Screening point defects in crystals that contain tin for a specified change in volume per atom

The target is a change in volume per atom of 2.39 %, within 0.30 %, among 12 point defects in crystals that contain tin. Calculations with PBE+D3(BJ) in VASP were done for one candidate at a time.

Values of the distance to the site's neighbours from earlier calculations are available for all the candidates and are listed in the table.

```
candidate    crystal structure                      defect  mean distance to neighbours (Å)
Ge2Sn                     P3m1  As-doped, cell of 24 atoms                           2.6390
Hf2Sn2Se5S3                 Pm  Cl-doped, cell of 24 atoms                           2.7463
Pt3SnSe2S6                P3m1  Cl-doped, cell of 36 atoms                           2.5142
TiSnSe2S2                 P3m1                       25% P                           2.6552
Sn2SeS3                   P3m1  Te-doped, cell of 24 atoms                           2.8704
ZrSn4Se2S8                P3m1                    8.33% Bi                           2.7824
ZnSn2O3                 P2_1/m  Ga-doped, cell of 24 atoms                           2.0528
GeSn3C2                   P3m1                     12.5% N                           2.2761
TiSnS4                   P-3m1  In-doped, cell of 24 atoms                           2.6017
Sn3Se4S2                    Cm   I-doped, cell of 27 atoms                           3.0572
BaSnF4                  P4/nmm  Bi-doped, cell of 24 atoms                           2.3336
NbSnS4                   P-3m1                      25% Sb                           2.9278
```

The choice of candidates was guided by earlier results for point defects in crystals that contain tin, in which a larger distance to the site's neighbours is mostly accompanied by a larger change in volume per atom.

1. For the first candidate, TiSnSe2S2 with 25% P, the change in volume per atom is -2.39 %.
2. The result falls short of the target, so I-doped Sn3Se4S2 was chosen for its larger distance to the site's neighbours (3.0572 Å). It gives 4.45 %.
3. Based on a straight line through the last two results, the distance to the site's neighbours needed is about 2.9361 Å. The closest remaining candidate is NbSnS4 with 25% Sb (2.9278 Å), giving 7.84 %.
4. NbSnS4 with 25% Sb gives a result further from the target, which goes against the rule of thumb and shows that the distance to the site's neighbours is not all that counts. The search continues below. Since the result is too high, I moved to ZrSn4Se2S8 with 8.33% Bi, whose distance to the site's neighbours is smaller at 2.7824 Å, and this gives 0.90 %.
5. The last two results give a linear estimate of about 2.8136 Å for the distance to the site's neighbours. Among those left, Te-doped Sn2SeS3 comes nearest at 2.8704 Å, and its result is 2.55 %.

This is within the tolerance, so this crystal is the one that was being looked for.